A search for elastic constant C13 among crystals of space group I4/mmm

Target: an elastic constant C13 of 63.1 GPa, within 5.0 GPa. Candidates: 10 crystals of space group I4/mmm. Method: PET-OMat-S in UPET 0.3.1, one calculation per candidate.

For every candidate, earlier calculations provide the volume per atom, listed below.

```
candidate  volume per atom (Å³)
In5Cu2                     21.8
Ba3Sn2O7                   16.1
TaNb4N5                    11.0
CaCu2S2                    16.9
Hf2VC3                     11.5
Al2Ni5Cu                   11.4
K5Sr2Bi3                   45.4
Ca4As2O                    23.1
Nb2Cr2C3                   11.2
Co5Ni4                     10.8
```

Among crystals of space group I4/mmm, a larger volume per atom has mostly gone with a lower elastic constant C13 in earlier results. That is used here to pick candidates. The first candidate is Hf2VC3, with an elastic constant C13 of 104.3 GPa. Too high, so the next pick has a larger volume per atom. That is In5Cu2, at 21.8 Å³, and it comes out at 29.0 GPa. A linear estimate from the last two results points to a volume per atom of about 17.1 Å³. The closest remaining candidate is CaCu2S2 (16.9 Å³), which gives 49.7 GPa. Below target. Next is Ba3Sn2O7, chosen for its smaller volume per atom (16.1 Å³), and it gives 66.6 GPa. This crystal fits the target, and the search ends here.